Finding the strain along [010] under uniaxial stress that gives SiGe2SnO8 (Cmmm) a target band gap

We search for the strain along [010] under uniaxial stress that sets the band gap of SiGe2SnO8 (Cmmm) to 1.588 eV within 0.007 eV. Each run uses LDA in SIESTA. We used structures relaxed previously with r2SCAN. Calculations are available only at -1.6, -0.8, 0, +0.8 and +1.6 %.

We start at 0 %. This gives 1.626 eV. This is above the target. We probe a second setting, +1.6 %, to find the trend. The result is 1.555 eV.

The last two runs define a straight line. This line meets the target at about +0.86 %. We use +0.8 %, the nearest available setting, and obtain 1.590 eV. With this result inside the tolerance, the search stops.